At which thickness of a film with (11-20) faces does the density of states near the Fermi level of HfVN2 (P-6m2) come to 0.741 states/eV per atom, within 0.010 states/eV per atom? We answered this with PBE calculations in the unnamed code. Only 4.5, 5.9, 7.4 and 8.9 Å are available as settings for the runs.

We started at 8.9 Å. This gives 0.572 states/eV per atom. An extreme setting was tried first. It gave a value that was too low, which left settings on one side only. The second run, with 7.4 Å, gave 0.679 states/eV per atom. We went further in the same direction, to 4.5 Å. This gives 0.825 states/eV per atom. The target lies between the results at 4.5 Å and 7.4 Å. The next run is at 5.9 Å, between the two. It gives 0.737 states/eV per atom. This lies within the tolerance, which ends the search after four runs.